### Determination of the biaxial strain in the (0001) plane at which Al3In4As4P3 (R3m) attains a specified mean nearest-neighbour distance

For Al3In4As4P3 (R3m), the biaxial strain in the (0001) plane is to be found at which the mean nearest-neighbour distance equals 2.5052 Å within 0.0008 Å. Runs are made with PBE in CP2K. No settings other than -1, -0.5, 0, +0.5 and +1 % are available for runs.

At 0 %, a value of 2.4964 Å is obtained.

Because stretching a crystal usually moves its atoms apart, a value that is too low indicates on which side the search should continue. Accordingly, +1 % is tried next, and 2.5049 Å is obtained. Agreement with the target within the tolerance is reached, and the search is closed, two runs having been made.